I looked for a minimum direct gap of 1.24 eV, within 0.09 eV, among 15 crystals that contain nitrogen. Each candidate was calculated in turn, using mBJ in VASP. I didn't relax the structures with the method used here. They had been relaxed with r2SCAN beforehand. Each candidate's mean atomic mass was already available:

```json
[
  {"candidate": "Al2Ga3InN6", "structure": "Cm", "mean atomic mass (u)": 38},
  {"candidate": "Sc2Al3InN6", "structure": "Amm2", "mean atomic mass (u)": 31},
  {"candidate": "BeSiN2", "structure": "Pca2_1", "mean atomic mass (u)": 16},
  {"candidate": "HfSi5N8", "structure": "R-3m", "mean atomic mass (u)": 31},
  {"candidate": "YScGa2N4", "structure": "P4mm", "mean atomic mass (u)": 41},
  {"candidate": "InB5N6", "structure": "Cm", "mean atomic mass (u)": 21},
  {"candidate": "Y2ScGaN4", "structure": "R-3m", "mean atomic mass (u)": 44},
  {"candidate": "AlGa4InN6", "structure": "P3m1", "mean atomic mass (u)": 42},
  {"candidate": "Y3Sc2In3N8", "structure": "Cm", "mean atomic mass (u)": 51},
  {"candidate": "SiGe2Sn3N8", "structure": "Pm", "mean atomic mass (u)": 46},
  {"candidate": "GaIn2N3", "structure": "Imm2", "mean atomic mass (u)": 57},
  {"candidate": "ScGa5N6", "structure": "R3", "mean atomic mass (u)": 40},
  {"candidate": "Ga3In2N5", "structure": "R3m", "mean atomic mass (u)": 51},
  {"candidate": "In3BN4", "structure": "Pm", "mean atomic mass (u)": 51},
  {"candidate": "CaMgNF", "structure": "I-4m2", "mean atomic mass (u)": 24}
]
```

I chose by mean atomic mass. In earlier results for crystals that contain nitrogen, crystals with a higher mean atomic mass mostly have a smaller minimum direct gap.

The first candidate was CaMgNF. Its minimum direct gap came out at 2.82 eV. The result was above the target. So I went to a higher mean atomic mass and chose Al2Ga3InN6 (38 u). That gave 2.72 eV. Too high. Next was Ga3In2N5, with a higher mean atomic mass of 51 u. The result was 1.19 eV. This one fits, so I stopped here.